Target: a density of 17.751 g/cm³ for AlPt3 (Cu3Au type), within 0.040 g/cm³. Calculations with PBEsol in Quantum ESPRESSO 7.5 search over biaxial strain in the (111) plane. The search is limited to runs at -2, -1, 0, +1 and +2 %.

The first run, at 0 %, gives 17.543 g/cm³. The value so far is too low. Since stretching a crystal usually lowers its density, the next run uses -1 %, which gives 17.761 g/cm³.

That meets the target of 17.751 g/cm³ within tolerance. The search stops here, after two runs. Interpolation between the runs gives about -0.95 % for exactly 17.751 g/cm³.